The biaxial strain in the (001) plane at which Zn2TeS (P-4m2) reaches a given band gap

The task is to find the biaxial strain in the (001) plane at which Zn2TeS (P-4m2) has a band gap of 0.836 eV, within 0.005 eV. The runs use PBEsol in Quantum ESPRESSO. The calculations can be done at -1.5, 0, +1.5 and +3 % and at no other setting.

First run: 0 %, giving 0.873 eV. A second run is needed to find the direction, since the value is too high. At -1.5 % it gives 0.836 eV. The result is close enough to the target 0.836 eV. No further run is needed.